# Searching crystals of space group P3m1 that contain selenium for a wanted band gap

Problem: which of 14 crystals of space group P3m1 that contain selenium has a band gap of 0.473 eV, to within 0.060 eV? We calculate the band gap with AM05 in Quantum ESPRESSO, one candidate at a time. We did not relax the structures again, since they had already been relaxed with PBEsol.

Below is the mean atomic mass of each candidate, known before the search starts.

| candidate | mean atomic mass (u) |
|---|---|
| Zn4SeS3 | 54.6 |
| CaZnCdSe3 | 75.8 |
| Cd6TeSe4S | 95.8 |
| ZnCdSe2 | 83.9 |
| NaAsTeSe | 76.1 |
| Hg6TeSe4S | 139.9 |
| Cd4Pb2Te3Se3 | 123.6 |
| Mg2Zn3CdSe6 | 69.2 |
| MgZnCdSe3 | 73.2 |
| Zn6TeSe4S | 72.3 |
| Mg6TeSe4S | 51.8 |
| Cd4SeS3 | 78.1 |
| Mg2Cd4Te3Se3 | 93.2 |
| ZnCdSeS | 72.2 |

What we know from crystals of space group P3m1 that contain selenium is that a higher mean atomic mass tends to come with a smaller band gap. The choice of candidates follows from this.

Our first candidate, Zn4SeS3, gives 1.594 eV.

The value exceeds the target, so Cd4Pb2Te3Se3, with a higher mean atomic mass of 123.6 u, comes next and gives 0.447 eV.

This is the crystal that meets the target of 0.473 eV, so the search is complete.